I searched 13 crystals of four elements for a formation energy of -0.5872 eV/atom, allowing 0.1000 eV/atom either way, calculating one candidate at a time with PBE in Quantum ESPRESSO 7.5.

The table below lists the mean nearest-neighbour distance of each candidate, taken from earlier calculations.

| candidate | mean nearest-neighbour distance (Å) |
|---|---|
| LuAl2BiO6 (Fm-3m) | 2.021 |
| MgMn5Se3S3 (P3m1) | 2.481 |
| Sr2MgWO6 (I4/m) | 2.089 |
| Co6PdPtSi8 (R3) | 2.355 |
| Ga2InB3N6 (P3m1) | 1.706 |
| Sr2TiPbO6 (Fm-3m) | 2.166 |
| TiCoRuMo (Pmmm) | 2.652 |
| Sc2Al3GaN6 (C2/m) | 2.101 |
| YSc2AlN4 (P4/mmm) | 2.102 |
| Al7Ir3WMo (P312) | 2.651 |
| La2AlCo2As (P4mm) | 2.634 |
| LuTaSi2O8 (I-4) | 1.740 |
| TaMoSi2Ge2 (I4_1md) | 2.693 |

For crystals of four elements, the earlier data suggest a pattern: the mean nearest-neighbour distance and the formation energy mostly rise together. So when I needed a higher formation energy, I looked at candidates with a larger mean nearest-neighbour distance. First I calculated LuTaSi2O8 and got -2.9018 eV/atom. The result was below the target, so the next run was MgMn5Se3S3, with its larger mean nearest-neighbour distance of 2.481 Å. It gave -0.6015 eV/atom. That matches the target of -0.5872 eV/atom within the tolerance, which makes this crystal the one sought. The search took two runs.